# Finding a prescribed density within crystals of space group P2_1

The task is to find, among 11 crystals of space group P2_1, a crystal whose density is 12.39 g/cm³, with a tolerance of 0.30 g/cm³. Each candidate is calculated in turn using PET-OMAD-S in UPET 0.3.1. The mean atomic mass is already known for every candidate and is listed in the table below.

\begin{tabular}{lr}
\hline
candidate & mean atomic mass (u) \\
\hline
IrMoGe2 & 108.4 \\
Pt2Bi3As & 182.0 \\
ZnH4SN2 & 16.2 \\
ZrMoO4 & 41.9 \\
GaRu2Bi & 120.2 \\
GaRu2P & 75.7 \\
Cu3PS4 & 43.7 \\
SiGeN2O & 28.9 \\
HfWO4 & 71.1 \\
WMoGe2 & 106.3 \\
HfTiO4 & 48.4 \\
\hline
\end{tabular}

Among crystals of space group P2_1, a higher mean atomic mass has mostly gone together with a higher density in earlier results, and this is used to choose among the candidates.

First, HfWO4 is calculated, giving 10.97 g/cm³. Since the value falls short of the target, the next candidate should have a higher mean atomic mass. This is GaRu2P, at 75.7 u, which yields 9.32 g/cm³. Contrary to the rule of thumb, GaRu2P takes us further from the target. Clearly mean atomic mass is not the only factor, and we continue. Since the value falls short of the target, the next candidate should have a higher mean atomic mass. This is GaRu2Bi, at 120.2 u, which yields 12.21 g/cm³. That matches the target, 12.39 g/cm³, and the search ends here.